This section follows a search for the pressure that gives NbVS4 (Cmmm) a volume per atom of 18.872 Å³, within 0.080 Å³, the volume per atom being calculated with PET-OMat-S in UPET 0.3.1. It should be kept in mind that the available settings are restricted to 0, 2, 4 and 8 GPa, and no calculation can be performed between or beyond them.

At 4 GPa, the starting point, the result is 18.456 Å³. It is known that pressure lowers the volume per atom. With the current value too low, this fixes the side on which the search must continue, and the run with 0 GPa returned 19.317 Å³. A straight line through the last two runs reaches the target at about 2.1 GPa. The nearest available setting is 2 GPa, which gives 18.861 Å³. With 18.861 Å³ at 2 GPa, the target of 18.872 Å³ is met, and the search ends after three runs.